**Finding the strain along [001] under uniaxial stress at which GaIn2N3 (Cm) reaches a target band gap**

For GaIn2N3 (Cm), the question was which strain along [001] under uniaxial stress would bring the band gap to 0.292 eV, within 0.010 eV. Runs with r2SCAN+D4 in the unnamed plane-wave code were made to settle it. We took the crystal structures as previously relaxed with PBE. Only -2.4, -1.2, 0, +1.2 and +2.4 % were open to calculation, so the answer had to be chosen from among these values.

The first run, at -1.2 %, gave 0.401 eV. The value was too high. Since one run could not tell us the direction, we tried -2.4 % next and obtained 0.425 eV. The result had moved away from the target, so 0 %, on the opposite side, was tried next, with 0.362 eV as the result.

Drawing a straight line through the last two results, we estimated the target at about +2.7 %. We ran at +2.4 %, the nearest available setting, and obtained 0.272 eV. The target lay between the results at 0 % and +2.4 %, so the next run was made at +1.2 %, between the two. It gave 0.320 eV. The search stopped at the neighbouring settings +1.2 % and +2.4 %. Their results enclosed the target of 0.292 eV, yet neither came within the tolerance. Of the two, +2.4 % came closer, giving 0.272 eV. Interpolating in a straight line gave an estimate of about +1.9 %.